# Finding the pressure at which Na6CS (Pmmm) reaches a set mean nearest-neighbour distance

The mean nearest-neighbour distance of Na6CS (Pmmm) should reach 2.49 Å within 0.01 Å. The pressure is varied to find the point. Method: PBEsol, program: GPAW. Calculations can be done for 0, 1.5, 3 and 4.5 GPa and for no other settings.

The search starts at 4.5 GPa, which gives 2.46 Å. The value so far is too low. It is known that pressure usually brings the atoms closer together. So the next setting is 3 GPa. It gives 2.49 Å. This is close enough. The search is complete after two runs.